The question is this. At which biaxial strain in the (110) plane does the mean nearest-neighbour distance of Sr3HfTi2O9 (P4/mmm) reach 2.1295 Å, within 0.0020 Å? Calculations with PBEsol in VASP will answer it. Only the settings -1.6, -0.8, 0, +0.8 and +1.6 % can be computed. Values between them are not available.

At 0 %, the starting point, the value is 2.1197 Å. So far the result is too low. It is known that stretching a crystal usually moves its atoms apart. The search therefore moves to +0.8 %. The value there is 2.1281 Å. The result is close enough to 2.1295 Å. The search is complete after two runs.